Biaxial strain in the (001) plane and the volume per atom of MnFe3Co2 (P4/mmm)

Calculations with MEAM in LAMMPS were used to find at which biaxial strain in the (001) plane the volume per atom of MnFe3Co2 (P4/mmm) came to 11.615 Å³, within 0.007 Å³. Only -3, -2, -1 and 0 % were available as settings for the runs.

The first calculation was done at 0 % and gave 11.753 Å³. The last value was too high. The next setting, -2 %, was taken from the side indicated by the fact that stretching a crystal usually gives it more volume, and the run gave 11.639 Å³. The direction was right, but the target was not yet reached, so -3 % came next and gave 11.614 Å³. The result matched the target of 11.615 Å³ within the tolerance, and no further runs were made. Exactly 11.615 Å³ would have been reached at about -2.96 %, interpolating between the runs.